## Matching a required maximum zone-centre phonon frequency without LO shift within crystals that contain lithium

This search targets a maximum zone-centre phonon frequency without LO shift of 915 cm⁻¹, within 20 cm⁻¹, among 9 crystals that contain lithium. Each candidate is calculated separately with MACE-MPA-0 in MACE. Below, each candidate is given with its mean nearest-neighbour distance from prior calculations.

| candidate | mean nearest-neighbour distance (Å) |
|---|---|
| Li2TaOsS6 (R3) | 2.33 |
| Li2In2SiGe3O12 (P1) | 1.79 |
| CaLiNiP2 (I-4m2) | 2.47 |
| Li2SnO3 (Cmc2_1) | 1.96 |
| LiMg (CsCl type) | 2.98 |
| LiH (P6_3/mmc) | 1.88 |
| KLi2AuO2 (Imm2) | 2.07 |
| LiCuSi2 (Cmcm) | 2.46 |
| Li2Nb2ZnO7 (I4/mmm) | 2.05 |

For crystals that contain lithium, a lower maximum zone-centre phonon frequency without LO shift has mostly been found together with a larger mean nearest-neighbour distance, and the selection relies on this. We start with LiCuSi2, which gives 446 cm⁻¹. The result falls short of the target. We turn to Li2In2SiGe3O12, whose mean nearest-neighbour distance is smaller at 1.79 Å, and obtain 928 cm⁻¹. The search concludes with this crystal, which matches the target.